### Screening crystals of four elements by mean nearest-neighbour distance

Search across 11 crystals of four elements. Target mean nearest-neighbour distance: 2.05 Å ± 0.02 Å. Each candidate is run with MACE-MPA-0 in MACE 0.3.16. Known mean atomic mass for each candidate:

| candidate | structure | mean atomic mass (u) |
|---|---|---|
| La2AlFeSe6 | Fm-3m | 83.45 |
| TaNbGaCo3 | P-6m2 | 86.73 |
| Ga2Fe3Co3Ir2 | P4mm | 86.82 |
| V6Zn2SeC | P4/mmm | 52.74 |
| NiCu3Ag2Sn2 | R3m | 87.81 |
| GaCuAsCl | Cc | 60.91 |
| LaNbPb2O6 | Pmm2 | 74.22 |
| ZrWSiC | R3m | 78.79 |
| ZnCdSnO3 | Pmm2 | 57.42 |
| Sc2PdSnO6 | P-6m2 | 41.10 |
| ZrHf2Nb2N5 | R-3m | 70.41 |

Earlier results on crystals of four elements show a trend: where mean atomic mass is higher, mean nearest-neighbour distance is mostly larger. Candidates are chosen with this in mind.

Run 1, ZrWSiC: 2.29 Å. The result is above target, so GaCuAsCl, with a lower mean atomic mass of 60.91 u, is next. It gives 2.32 Å. GaCuAsCl moves away from the target despite its mean atomic mass. The rule of thumb is only rough. Result too high. Next candidate Sc2PdSnO6, mean atomic mass 41.10 u, lower than before. Result 2.06 Å. That matches the target of 2.05 Å, so this crystal is the answer. Search closed after three runs.